The task is to find the biaxial strain in the (10-10) plane at which GaInSb2 (P3m1) has a volume per atom of 30.0 Å³, within 0.1 Å³. The runs use LDA in CP2K. The calculations can be done at -3.6, -2.4, -1.2 and 0 % and at no other setting.

The first run is at 0 %. It gives 30.7 Å³.

Because stretching a crystal usually gives it more volume and the current value is too high, the next setting to try is -1.2 %. This yields 30.3 Å³.

By a linear estimate the target lies near -2.1 %. The nearest setting available is -2.4 %. Result: 29.8 Å³.

No setting meets the tolerance. -2.4 % and -1.2 % are neighbouring settings. The target 30.0 Å³ lies between their results, but neither result is close enough. The closer one is -2.4 %, with 29.8 Å³. A straight line between the two results reaches the target at about -1.9 %.